Finding the share of Te replaced by O that gives ZnTe (zinc blende) a chosen lattice parameter a

At what share of Te replaced by O does the lattice parameter a of ZnTe (zinc blende) reach 6.058 Å, within 0.080 Å? We answer this with calculations using PBEsol in VASP 6.6.1. Only the following settings are available for runs: 0, 25, 75 and 100 %.

The run at 100 % comes first and gives 4.559 Å. An initial calculation at the limit of the range gave a value below the target. Only settings in one direction are therefore left, and 25 % follows with 5.692 Å.

If the value changes linearly, the target lies at about 1 %. So we take 0 %, the nearest setting, and find 6.071 Å. The value falls within the tolerance, so no further runs are needed. In all, the search took three runs.

The runs discussed so far are summarised below, in the sequence in which they were performed.

| share replaced (%) | a (Å) |
|---|---|
| 100 | 4.559 |
| 25 | 5.692 |
| 0 | 6.071 |